At what thickness of a film with (110) faces does the electron affinity of CdTe (zinc blende) reach 3.386 eV, to within 0.010 eV? Calculations with HSE06 in VASP 6.6.1 answer the question. The structures used here come from an earlier relaxation with PBEsol, a different method from the one used for the values. The calculations can only be run at a fixed set of settings, however: 7, 9.3, 11.6 and 13.9 Å.

A first calculation at 9.3 Å comes out at 3.482 eV. That is too high, and a single run does not show which way to go, so a second is made at 13.9 Å. It gives 3.657 eV.

That was the wrong direction, so the next run is on the other side, at 7 Å, and gives 3.382 eV. The result is within the tolerance, so the search finishes after three runs.